For BaCO3 (Pnma), the thickness of a film with (001) faces yielding a band gap of 8.33 eV to within 0.02 eV is sought. GLLB-SC calculations with GPAW are used for this purpose. Structural relaxation was performed separately, using LDA, before the properties were computed. No settings other than 4.4, 8.9, 13.3 and 17.7 Å were available for the calculations.

The first run, at 13.3 Å, gives 8.01 eV. This falls short of the target, and with only one run available the direction of change is unknown. A run at 17.7 Å gives 7.94 eV. As the value moved away from the target, the search is turned around, and the next run at 8.9 Å yields 8.10 eV. Since the target has not yet been reached, the setting is moved further in the same direction to 4.4 Å, where 8.34 eV is obtained. The target of 8.33 eV is thus met within the tolerance, and no further runs were required.